**Searching crystals of four elements for a given maximum zone-centre phonon frequency without LO shift**

To find which of 9 crystals of four elements reaches a maximum zone-centre phonon frequency without LO shift of 707 cm⁻¹ (within 20 cm⁻¹), I ran SevenNet-l3i5 in SevenNet on one candidate after another.

For each candidate I already had the mean atomic mass, shown in this table.

```
candidate   structure  mean atomic mass (u)
AuHg2PtGe2       R-3m                 156.4
LiVGaS4          Imma                  36.5
ScAlGaN3           Cm                  30.6
Pd3PtSiGe3         Pm                  95.0
CaZr2SnS6      P4/mmm                  53.4
ZnAg2SiS4      Pmn2_1                  54.7
RuSnPb2O6      P4/mmm                  73.0
Ca2TiSnO6        Amm2                  34.3
NiCuAg2Sn4       C2/m                 101.6
```

I chose the next candidate using a trend from earlier results: for crystals of four elements, a higher mean atomic mass mostly means a lower maximum zone-centre phonon frequency without LO shift.

1. The first run, on ZnAg2SiS4, gives 494 cm⁻¹.
2. That is too low. The next candidate has a lower mean atomic mass. It is ScAlGaN3, at 30.6 u, and it gives 710 cm⁻¹.

So this is the crystal I was looking for.